**Determination of the strain along [010] under uniaxial stress at which W3MoSi8 (C2/m) attains a specified density**

This record addresses the following question: at which strain along [010] under uniaxial stress does the density of W3MoSi8 (C2/m) reach 8.947 g/cm³, within 0.008 g/cm³? The answer is determined by calculations with PBEsol in VASP. The search is restricted to the computed settings, namely -1.5, -0.75, 0, +0.75 and +1.5 %.

The run at 0 %, the first of the series, gives 9.034 g/cm³. As stretching a crystal usually lowers its density, and the value obtained so far was too high, the search continued with +1.5 %. The result was 8.951 g/cm³. This is within the tolerance, and the search ends here.